### The ionisation energy of films that contain chlorine and the search for a wanted value

The question here is which of 13 films that contain chlorine has an ionisation energy of 3.2 eV, within 0.1 eV. The ionisation energy is calculated with HSE06@PBE in GPAW 26.7.0, for one candidate at a time. All structures had first been relaxed with PBE, and the present calculations were carried out on these relaxed structures. Previous calculations have already established the band gap of the candidates, and these values are listed here.

| candidate | crystal structure | film | band gap (eV) |
|---|---|---|---|
| Ca2NCl(11-20) | P-3m1 | 5.4 Å | 1.29 |
| KSClO3(001) | – | 7 Å, S at the surface | 3.58 |
| Sr2IBrCl2(11-20) | R3m | 9.6 Å | 4.73 |
| BaPbCl4(110) | – | 10 Å, Pb at the surface | 4.81 |
| Li4BrCl3(10-10) | – | 14 Å, Br at the surface | 5.91 |
| BaSrCl2F2(110) | Imma | 4.3 Å | 6.81 |
| KSeClO3(001) | – | 7 Å, Se at the surface | 2.35 |
| Mg2PCl(11-20) | P3m1 | 11.9 Å | 2.32 |
| K2BrCl(110) | P4/mmm | 6.6 Å | 5.74 |
| Rb2TeCl6(111) | Fm-3m | 6.1 Å | 3.58 |
| CaClF(11-20) | P6_3/mmc | 5.9 Å | 6.40 |
| Ca2ClF3(111) | – | 13 Å, Cl at the surface | 6.82 |
| KClO3(100) | Pnma | 20.7 Å | 6.91 |

The candidates are chosen with a rule drawn from earlier results for films that contain chlorine, in which those with a larger band gap have mostly shown a higher ionisation energy. For the first candidate, BaPbCl4(110), the ionisation energy is found to be 7.8 eV. The value is above the target, and the next candidate is therefore Ca2NCl(11-20), whose band gap of 1.29 eV is smaller. Its result is 3.3 eV. The value lies within the tolerance, so this is the crystal the search was meant to find.